The minimum optical phonon frequency of crystals with the hcp structure: a screening

Calculations with SevenNet-l3i5 in SevenNet 0.13.0, one candidate at a time, should find which of 14 crystals with the hcp structure has a minimum optical phonon frequency of 85.24 cm⁻¹ within 3.00 cm⁻¹. Earlier calculations provide the following values of the volume per atom for the candidates.

```json
[
  {"candidate": "Li", "volume per atom (Å³)": 20.09},
  {"candidate": "Re", "volume per atom (Å³)": 15.09},
  {"candidate": "Ni", "volume per atom (Å³)": 10.82},
  {"candidate": "Ag", "volume per atom (Å³)": 18.06},
  {"candidate": "Ta", "volume per atom (Å³)": 18.87},
  {"candidate": "Mg", "volume per atom (Å³)": 22.91},
  {"candidate": "Nb", "volume per atom (Å³)": 18.97},
  {"candidate": "Pd", "volume per atom (Å³)": 15.51},
  {"candidate": "Co", "volume per atom (Å³)": 10.81},
  {"candidate": "Cu", "volume per atom (Å³)": 11.79},
  {"candidate": "Os", "volume per atom (Å³)": 14.35},
  {"candidate": "Ti", "volume per atom (Å³)": 17.37},
  {"candidate": "Al", "volume per atom (Å³)": 16.48},
  {"candidate": "Au", "volume per atom (Å³)": 18.18}
]
```

Earlier results for crystals with the hcp structure show that those with a larger volume per atom mostly have a lower minimum optical phonon frequency, and this guides the choice of the next candidate.

1. For Os, the first candidate, the calculated minimum optical phonon frequency is 118.21 cm⁻¹.
2. Since the value is too high, we choose Au, with a larger volume per atom of 18.18 Å³. The calculation gives 28.83 cm⁻¹.
3. A linear estimate gives a volume per atom of about 15.76 Å³. Pd comes nearest among the remaining candidates, with 15.51 Å³, and its result is 83.56 cm⁻¹.

This value meets the target of 85.24 cm⁻¹, so the search has found its crystal.